## Exercise: setting the mean nearest-neighbour distance of Ge2TeS (Cm) by changing the thickness of a film with (010) faces

At which thickness of a film with (010) faces does the mean nearest-neighbour distance of Ge2TeS (Cm) reach 2.484 Å, within 0.003 Å? We answer this with PBEsol calculations in GPAW 26.7.0. You can only run the calculation at the following settings: 6, 9.9, 13.9 and 17.9 Å.

Our first run is at 9.9 Å. The result is 2.511 Å.

We are above the target. To find out which direction helps, we run at 6 Å as well, which gives 2.484 Å.

The result is within the tolerance, and the search is finished after two runs.